Calculations with PET-OMat-S in UPET show at which biaxial strain in the (110) plane the mean nearest-neighbour distance of BaAg2O2 (I4_1/amd) comes to 2.197 Å, within 0.001 Å. Only the settings -0.5, 0, +0.5 and +1 % are available for runs.

A first run at 0 % gives 2.191 Å. A value that is too low calls for a change of setting. Since stretching a crystal usually moves its atoms apart, the change went toward +1 %. This gave 2.202 Å. By a linear estimate from the last two runs, the target lies near +0.55 %. The closest setting is +0.5 %. Its result is 2.197 Å. The result lies within the tolerance. No further runs are needed.